Finding the biaxial strain in the (0001) plane that gives AlBO3 (R-3c) a chosen static permittivity

We look for the biaxial strain in the (0001) plane at which the static permittivity of AlBO3 (R-3c) reaches 9.3 within 0.1, and answer this with PBEsol calculations in Quantum ESPRESSO 7.5. The available settings are -3, -1.5, 0, +1.5 and +3 %, and no others.

We start at -1.5 % and obtain 8.2. This lies below the target, and a single run does not show which way to go, so we make a second run at -3 %, which gives 8.0. The direction is wrong. At +1.5 %, on the opposite side, the result is 9.1. The last two runs, joined by a straight line, point to about +2.3 %. At +3 %, the nearest available setting, the result is 9.7. Since +1.5 % and +3 % are adjacent settings whose results lie on either side of 9.3, and neither lies within the tolerance, the search stops here. It reports +1.5 % as the closest, with 9.1, and estimates from a straight line that the target corresponds to about +2.0 %.